### Finding the thickness of a film with (001) faces that gives MgO (rock salt) a chosen band gap

For MgO (rock salt), the band gap is to reach 4.989 eV, within 0.010 eV. The thickness of a film with (001) faces needed for this is found with HSE06 calculations in VASP 6.6.1. Before these calculations, the structures were relaxed with PBE. The calculations cover only the settings 4.2, 8.5, 12.7 and 17 Å.

The first setting is 8.5 Å. It gives 4.894 eV. The result is too low, but one run cannot show which way to move. A second run at 4.2 Å gives 4.682 eV.

The value moved away from the target. So the next run is at 12.7 Å, on the other side. It gives 4.955 eV. The direction was right, but the step was too small. A run further on, at 17 Å, gives 4.984 eV. This meets the target of 4.989 eV within the tolerance. The search is complete.